We search 11 crystals that contain tungsten for a formation energy of -0.835 eV/atom, with a tolerance of 0.080 eV/atom. Candidates are calculated one by one using PBEsol in VASP 6.6.1. For guidance we use the mean atomic mass, which is known for all candidates:

| candidate | mean atomic mass (u) |
|---|---|
| Hf3WC4 (Pm-3m) | 95.9 |
| WMoC (P3m1) | 97.3 |
| ReWTeSe9 (P3m1) | 100.7 |
| TiTaW2 (P2/m) | 149.1 |
| TiNbW2C4 (Pmm2) | 69.6 |
| TaW2Si6 (C2/m) | 79.7 |
| BaSrW2O6 (P4/mmm) | 68.9 |
| Mg2WMoH4O10 (P1) | 27.4 |
| WMoC2 (P-3m1) | 76.0 |
| Hf4WC5 (Immm) | 95.8 |
| V3W2MoSi3 (I4mm) | 77.9 |

Earlier results for crystals that contain tungsten show that those with a higher mean atomic mass mostly have a higher formation energy. This guides the choice of the next candidate. We start with Hf3WC4 and obtain a formation energy of -0.744 eV/atom. The value is too high. Hf4WC5, with a lower mean atomic mass of 95.8 u, comes next and gives -0.826 eV/atom. With this result the target of -0.835 eV/atom is met, and the search among the crystals is complete.